### Setting biaxial strain in the (0001) plane so that NaLiS2 (P6_3/mmc) has the wanted band gap

Which biaxial strain in the (0001) plane gives NaLiS2 (P6_3/mmc) a band gap of 2.93 eV, within 0.01 eV? Each run is a G0W0@PBE calculation in VASP 6.6.1. All geometries come from a prior relaxation with PBE. Calculations can be done at 0, +0.75, +1.5 and +2.25 % only.

First run at 0 %: 2.83 eV.

The first run used a setting at one end of the available range, and its value came out too low. Only settings on one side remain, so the next run uses +1.5 %. It gives 2.93 eV.

This is within the tolerance, so the search ends.